# Dependence of the mean nearest-neighbour distance of GaAlSb2 (R3m) on biaxial strain in the (0001) plane

This search determines the biaxial strain in the (0001) plane that brings the mean nearest-neighbour distance of GaAlSb2 (R3m) to 2.5931 Å (tolerance 0.0020 Å). Each run is an LDA calculation in VASP. Runs are available only at -3, -2, -1 and 0 %.

The first run, at 0 %, gives 2.6328 Å.

The result so far is too high. Since stretching a crystal usually moves its atoms apart, the next run uses -1 %, which gives 2.6220 Å.

A linear estimate from the last two runs puts the target near -3.7 %. The closest setting available is -3 %, and it yields 2.5930 Å.

The result matches the target of 2.5931 Å within the tolerance, so the search stops after three runs.